Finding the strain along [110] under uniaxial stress that gives Ba2TiSnO6 (P4/mmm) the wanted volume per atom

Problem: at which strain along [110] under uniaxial stress does the volume per atom of Ba2TiSnO6 (P4/mmm) reach 14.284 Å³, to within 0.020 Å³? We answer this with PET-OMat-S calculations in UPET. Keep in mind that calculations are available only at 0, +1.5, +3 and +4.5 %, so the answer has to be one of these settings.

The calculation at +3 % comes out at 14.154 Å³.

So far the result is too low. Recall that stretching a crystal usually gives it more volume. Following that, we try +4.5 % next and obtain 14.280 Å³. This is within the tolerance, so the search stops here.